Among 11 films with (0001) faces, a crystal with a surface energy of 1.893 J/m², within 0.070 J/m², was sought. Candidates were calculated one after another with PET-OMat-S in UPET 0.3.1.

Earlier calculations had already given the mean nearest-neighbour distance of every candidate. These values were as follows.

```
candidate	crystal structure	film	mean nearest-neighbour distance (Å)
TiGe(0001)	P6_3/mmc	12.7 Å	2.5204
Li(0001)	hcp	15.0 Å	2.9889
Mn3Sn(0001)	P6_3/mmc	4.2 Å	2.5410
Ga2O3(0001)	R-3c	9.0 Å	1.8996
FeCo2(0001)	CdI2 type	18.5 Å	2.4792
MnCo2(0001)	CdI2 type	11.9 Å	2.3978
Zr3N2(0001)	R-3c	10.5 Å	2.1836
LiFe6Ge4(0001)	R-3m	12.7 Å	2.4791
AlAg(0001)	R-3m	9.0 Å	2.7375
In(0001)	hcp	15.8 Å	3.3366
Mn3Pt(0001)	P6_3/mmc	6.0 Å	2.5237
```

The choice of candidates followed earlier results for films with (0001) faces, in which a larger mean nearest-neighbour distance mostly came with a lower surface energy. The first candidate was Mn3Pt(0001), with a surface energy of 2.215 J/m². The value lay above the target. AlAg(0001), with a larger mean nearest-neighbour distance of 2.7375 Å, was calculated next and gave 0.838 J/m². A straight line through the last two results put the target at a mean nearest-neighbour distance of about 2.5737 Å. Of the remaining candidates, Mn3Sn(0001) (2.5410 Å) came nearest and gave 1.202 J/m². The search was stopped at this point. Judged by the results and by the rule behind the search, the crystal sought should have had a mean nearest-neighbour distance from 2.5237 Å to 2.5410 Å. None of the untried candidates lay within these bounds. The closest value recorded, 2.215 J/m², belonged to Mn3Pt(0001).